For TaInAs2Cl2 (Pm), the question is which biaxial strain in the (001) plane brings the in-plane stress to 0.397 GPa within 0.090 GPa. Calculations with PBE+D3(BJ) in VASP 6.6.1 were used to find out. For this part of the report, the only settings that could be modelled were -1.6, -0.8, +0.8 and +1.6 %.

Starting at −1.6 % gives a value of −0.981 GPa.
It is known that more stretching needs more tensile stress. As the result up to this point was too low, this pointed towards +0.8 %, which gave 0.421 GPa.
The result is within the tolerance of the target, so the search finished after two runs.
If the runs are interpolated, a value of exactly 0.397 GPa would occur at roughly +0.759 %.